We have 13 crystals that contain sulfur and want the one whose density is 6.291 g/cm³, give or take 0.200 g/cm³. Using PBEsol in SIESTA, we compute the density candidate by candidate. For each candidate we already know the mean atomic mass, shown in the table below.

```
candidate      structure  mean atomic mass (u)
GaAgHg2S4         Pmn2_1                 88.38
BaPbC2S2N2Cl2         Pm                 53.16
AlGaCu2S4          I-42m                 44.00
Lu3CuTe2S3         P-62m                104.43
InAgTeS              R3m                 95.59
ScCuSO               R3m                 39.14
Zn4Hg4Te5S3         P3m1                112.38
LiS             P6_3/mmc                 19.50
Mn6TeSe4S           P3m1                 67.10
Li4Sn2S5O             Cm                 36.79
NaCSN                R3m                 20.27
Al3CuTe2S3         P-62m                 55.10
Al4SeC2S             I-4                 30.37
```

The choice is guided by earlier results for crystals that contain sulfur, in which those with a higher mean atomic mass mostly have a higher density.

The first candidate, BaPbC2S2N2Cl2, comes out at 4.132 g/cm³. Too low, so we move to a higher mean atomic mass and try InAgTeS (95.59 u), which gives 6.935 g/cm³. By a linear estimate, the target should sit at a mean atomic mass near 85.84 u. So we try GaAgHg2S4, whose mean atomic mass of 88.38 u is closest, and obtain 6.213 g/cm³. That is within the tolerance, so the search is over.